Problem: for Fe3Ni2 (P4/mmm), which biaxial strain in the (001) plane brings the mean nearest-neighbour distance to 2.4800 Å within 0.0040 Å? Each trial is a PBEsol calculation in VASP 6.6.1. Runs are possible only at -2, -1, 0, +1 and +2 %.

Start at 0 %: the result is 2.4431 Å. Because stretching a crystal usually moves its atoms apart, a result that is too low calls for +2 % next. It gives 2.4805 Å. Close enough to 2.4800 Å, within the tolerance. Done. Exactly 2.4800 Å would lie at about +1.97 %, by interpolation between the runs.